Using MACE-MPA-0 in MACE, we look for the share of N replaced by C at which TaVN2 (Pmm2) reaches a lattice parameter c of 5.057 Å, allowing 0.006 Å either way. Runs can only be done at the following settings: 0, 25, 50, 75 and 100 %.

At 25 %, the first calculation gives 5.000 Å. The value is too low, but one run does not show the direction. We try 75 % next and get 5.081 Å. A straight line through the last two runs reaches the target at about 60 %. The nearest available setting is 50 %, which gives 5.060 Å. That lands within the tolerance, so we are done after three runs.